The question was at which strain along [010] under uniaxial stress the mean nearest-neighbour distance of CdPb5Te6 (C2/m) reaches 3.1943 Å, within 0.0010 Å. I answered it with PBE calculations in CP2K 2026.2. Keep in mind that the calculations can only be done at 0, +1.5, +3 and +4.5 %.

I started at +4.5 %, which gave 3.1828 Å. After the first result came back too low at an end of the range, the search could only go one way. +1.5 % was next in line and returned 3.2037 Å. Going by a straight line through the last two points, about +2.8 % should hit the target. The nearest setting, +3 %, gave 3.1939 Å. Since that falls inside the tolerance, no further runs were needed. In total it took three runs.